At what strain along [010] under uniaxial stress does the volume per atom of SiS2 (P2_1/c) reach 23.05 Å³, to within 0.01 Å³? We answer this with calculations using rVV10 in VASP 6.6.1. We are restricted to the settings 0, +0.8, +1.6 and +2.4 %, since runs are possible at these and at no others.

The first run, at 0 %, gives 22.99 Å³. Our value is too low at this stage. Since stretching a crystal usually gives it more volume, the next setting to try is +0.8 %, and it gives 23.05 Å³. So +0.8 % is the answer, since it gives 23.05 Å³. This took two runs.